# Tuning the minimum direct gap of Ba2HfTiO6 (Pmm2) by biaxial strain in the (001) plane

For Ba2HfTiO6 (Pmm2) we search for the biaxial strain in the (001) plane that gives a minimum direct gap of 2.774 eV within 0.010 eV. Each run is a PBE calculation in SIESTA 5.4.2. We did not relax the structures again here. They come from an earlier relaxation with r2SCAN. Runs are possible only at -1.2, 0, +1.2 and +2.4 %.

Starting point: 0 %, which gives 2.676 eV. Too low, but one point says nothing about the direction. A second run at +2.4 % gives 2.511 eV. Drawing a straight line through the last two points puts the target near -1.4 %. So we go to -1.2 %, which gives 2.773 eV. That is within the tolerance, so the search ends here.